Target formation energy: a search among crystals of space group C222 that contain oxygen

Which of 13 crystals of space group C222 that contain oxygen has a formation energy of -3.12 eV/atom, within 0.04 eV/atom? The formation energy is calculated for one candidate at a time, with PBEsol in CP2K 2026.2. Known mean atomic mass of each candidate:

| candidate | mean atomic mass (u) |
|---|---|
| TiSi2O6 | 22 |
| Sc2TaNbO8 | 41 |
| HfTi2O6 | 41 |
| HfNb3O8 | 49 |
| Hf3WO8 | 71 |
| HfSi2O6 | 37 |
| Si2SnO6 | 30 |
| ZrHf3O8 | 63 |
| Ti3WO8 | 38 |
| Hf3SnO8 | 65 |
| Hf3TiO8 | 59 |
| HfTi3O8 | 38 |
| Ti2GeO6 | 29 |

Earlier results for crystals of space group C222 that contain oxygen show a trend. Those with a higher mean atomic mass mostly have a lower formation energy. This guides the choice of the next candidate. Starting candidate: HfTi2O6, with -3.07 eV/atom. That is too high. Next comes a crystal with a higher mean atomic mass: HfNb3O8, at 49 u. It gives -2.74 eV/atom. Unexpected: HfNb3O8 ends up further from the target. The mean atomic mass is not the whole story. The search continues. To lower the result, the next candidate has a higher mean atomic mass: Hf3SnO8 at 65 u, yielding -3.10 eV/atom. The target was -3.12 eV/atom. This crystal meets it. No further candidates are needed.